Target: an ionisation energy of 5.14 eV for AlInAsP (P3m1), within 0.02 eV. The thickness of a film with (11-20) faces is varied, and each run is calculated with PBE in VASP. Calculations are available only at 4.1, 6.2, 8.2 and 10.3 Å.

Starting at 6.2 Å, the result is 5.32 eV. This is too high, and one run does not show which way to go. A second run at 10.3 Å gives 5.13 eV. The result meets the target of 5.14 eV within tolerance, so the search stops here, after two runs.